At which shear strain between [11-20] and [1-100] does the minimum direct gap of GaAs (wurtzite) come to 0.242 eV, within 0.010 eV? This was determined from PBE calculations performed in GPAW. The crystal structures used in these calculations had previously been relaxed with r2SCAN. Runs are available at 0, +2.25, +4.5 and +6.75 % and at no other settings.

The first calculation, at 0 %, gave 0.505 eV. An extreme setting was used for the first run, and its value exceeded the target. The remaining candidates therefore all lay to one side of it. Moving to +2.25 % gave 0.432 eV.

The last two results, joined by a straight line, point to about +8.1 %. A calculation at the nearest available setting, +6.75 %, gave 0.248 eV. The result is within the tolerance, and no further runs were needed. In total the search took three runs.